### SnO2 (rutile): setting the volume per atom by strain along [001] under uniaxial stress

Using LAMMPS with rigid-ion Morse, runs for SnO2 (rutile) at different values of strain along [001] under uniaxial stress are made until the volume per atom comes within 0.009 Å³ of 11.992 Å³. We can run at -0.8, 0, +0.8 and +1.6 %, with nothing in between.

Run 1, at -0.8 %, comes out at 11.922 Å³. Because stretching a crystal usually gives it more volume, a value that is too low means stepping toward +0.8 %. Result: 12.011 Å³. Between -0.8 % and +0.8 % the value must cross the target. A run at 0 %, in that interval, gives 11.966 Å³. Outcome: nothing within tolerance. Results for the neighbouring settings 0 % and +0.8 % lie on either side of 11.992 Å³. +0.8 % comes closest with 12.011 Å³, and a straight line between the two reaches the target at about +0.46 %.